Candidates are calculated one after another until one has a maximum zone-centre phonon frequency without LO shift of 700.41 cm⁻¹, within 6.00 cm⁻¹. The pool holds 14 crystals of space group P-31m. The method is PBEsol in VASP. The table below lists one value per candidate. That value is the mean nearest-neighbour distance, taken from earlier calculations.

| candidate | mean nearest-neighbour distance (Å) |
|---|---|
| GaSiO3 | 1.809 |
| V6CN2 | 1.976 |
| GeSb2O6 | 2.048 |
| Nb6CN2 | 2.152 |
| HgAs2O6 | 1.911 |
| Al2MoO6 | 1.900 |
| NiSb2O6 | 2.018 |
| CdAs2O6 | 1.902 |
| PbSb2O6 | 2.070 |
| SrRu2O6 | 1.993 |
| Ta2PbO6 | 2.053 |
| Ti2N | 2.070 |
| BaW2O6 | 2.051 |
| CaAs2O6 | 1.909 |

Earlier results for crystals of space group P-31m show a trend. Those with a larger mean nearest-neighbour distance mostly have a lower maximum zone-centre phonon frequency without LO shift. This guides the choice of candidate. Candidate one is PbSb2O6. The calculated value is 640.16 cm⁻¹. The result falls short. Next comes SrRu2O6, with a smaller mean nearest-neighbour distance of 1.993 Å. The calculation gives 652.73 cm⁻¹. This is below the target. The next candidate should have a smaller mean nearest-neighbour distance. The choice is HgAs2O6 (1.911 Å), which gives 703.96 cm⁻¹. This result meets the target of 700.41 cm⁻¹. The search ends with this crystal.